At which strain along [100] under uniaxial stress does the mean nearest-neighbour distance of HfTiSi2 (Pmc2_1) reach 2.5396 Å, within 0.0010 Å? We answer this with CHGNet 0.3.0 calculations in the chgnet package. We can only run the calculation at -2.4, -1.2, 0, +1.2 and +2.4 %. No other settings are available.

At 0 %, the first run gives 2.5348 Å. The last run gives a value that is too low. The next setting follows from the fact that stretching a crystal usually moves its atoms apart. It is +2.4 %, and it gives 2.5457 Å. Fit a straight line to the last two points. It predicts the target at about +1.1 %. So we try +1.2 %, which gives 2.5396 Å. This meets the target. The search is over after three runs.